## BaSnS2 (P2_1/c): finding the share of Sn replaced by Pb that gives the wanted formation energy

This search looks for the share of Sn replaced by Pb giving BaSnS2 (P2_1/c) a formation energy of −1.554 eV/atom, with a tolerance of 0.003 eV/atom. Each run is an r2SCAN calculation in VASP 6.6.1. Only 0, 25, 50, 75 and 100 % are on offer as run settings.

First run at 100 %: −1.561 eV/atom. Value too low on the first run, at the limit of the range. With only one side left to try, 50 % is the obvious next step. It returns −1.534 eV/atom. Since the results at 50 % and 100 % bracket the target, we try 75 %, which lies between them, and get −1.545 eV/atom. Search ends without a match. The target of −1.554 eV/atom falls between the results for 75 % and 100 %, adjacent settings, and both miss by more than the tolerance. Best available: 100 %, giving −1.561 eV/atom. Linear interpolation puts the target at roughly 89 %.